This search covers 15 films that contain silicon. The goal is an ionisation energy of 6.469 eV, within 0.100 eV. Candidates are calculated one at a time with PBE in the unnamed plane-wave code.

For each candidate, the band gap is already known from previous calculations. The table collects them.

| candidate | crystal structure | film | band gap (eV) |
|---|---|---|---|
| Lu2Si3N4O3(100) | P-42_1m | 11.4 Å | 1.44 |
| SiGe2Pb(100) | Pmn2_1 | 8.4 Å | 0.20 |
| Si3Sn(11-20) | R3m | 10.2 Å, H-capped | 1.02 |
| NbSiC2(11-20) | P3m1 | 4.8 Å | 0.36 |
| SiGe6C(11-20) | P3m1 | 3.9 Å | 0.49 |
| HfSiO4(110) | I4_1/amd | 9.4 Å | 4.40 |
| SiGeO4(110) | C222_1 | 15.2 Å | 4.10 |
| ZnSiO3(100) | C2/m | 10.0 Å | 1.55 |
| SiGe3(11-20) | R3m | 8.0 Å, H-capped | 1.12 |
| SiO2(001) | P4_2/mnm | 6.7 Å | 2.29 |
| ZnSiN2(11-20) | P3m1 | 13.8 Å | 0.87 |
| Si2Sn(11-20) | P3m1 | 6.2 Å, H-capped | 1.48 |
| SiGe4Sn(11-20) | P3m1 | 6.2 Å, H-capped | 1.15 |
| Si2GeSn(11-20) | R3m | 6.2 Å, H-capped | 1.50 |
| Cd2SiO4(010) | Pbam | 9.7 Å | 0.63 |

Among films that contain silicon, a larger band gap mostly goes with a higher ionisation energy. This is known from earlier results. It guides the choice of candidates.

The first calculation is for SiGe6C(11-20). It gives 4.628 eV. We are below the target. Next is SiO2(001), with a larger band gap of 2.29 eV. Its result is 6.891 eV. By a straight line through the last two results, we need a band gap of about 1.95 eV. ZnSiO3(100) has 1.55 eV, the nearest value left. Its result is 6.478 eV. The tolerance is met. We have found the crystal we were looking for.